# Finding the thickness of a film with (001) faces that gives Na3SbS4 (I-43m) a chosen ionisation energy

The question here is which thickness of a film with (001) faces sets the ionisation energy of Na3SbS4 (I-43m) to 6.198 eV, within 0.010 eV, and we answer it with PBEsol calculations in VASP. Calculations are possible at 7.1, 10.7, 14.2 and 17.8 Å and at no intermediate or further settings.

At 17.8 Å, the first run yields 6.125 eV. A first result below the target at the outermost setting leaves only one direction open. The search therefore turns to 10.7 Å and finds 6.195 eV. The result meets the target within the tolerance, and the search stops after two runs.